Identification of a crystal with a given electron–phonon coupling constant among crystals of the CsCl type

The question considered here is which of 13 crystals of the CsCl type has an electron–phonon coupling constant of 0.46, within 0.04. The electron–phonon coupling constant is calculated for one candidate at a time with r2SCAN in the unnamed code. Previous calculations have established the Drude plasma energy of all candidates. The values are collected in the table that follows.

```
candidate  Drude plasma energy (eV)
CaLi                          5.695
TaW                           8.086
LiLu                          4.064
LiPd                          7.166
TiRu                          4.706
GaNi                          7.402
SrCd                          5.193
BeNi                          6.533
TaV                           8.163
ZnCu                          9.892
TaNb                          9.028
ScRu                          7.603
AlRh                          4.980
```

Among crystals of the CsCl type, a higher Drude plasma energy has generally gone together with a larger electron–phonon coupling constant in earlier results, and the search makes use of this.

1. The search begins with TaNb. Its electron–phonon coupling constant is calculated to be 1.22.
2. Being too high, this result points to a crystal with a lower Drude plasma energy. The choice falls on CaLi (5.695 eV), which yields 0.17.
3. A straight line through the preceding two results points to a Drude plasma energy of about 6.616 eV. The candidate nearest this value is BeNi (6.533 eV), for which 0.28 is obtained.
4. On a linear estimate from the two most recent results, the target corresponds to a Drude plasma energy near 7.904 eV. The closest remaining candidate is TaW, at 8.086 eV. Its result is 0.47.

The search thus ends with this crystal, whose value matches the target of 0.46 within the tolerance.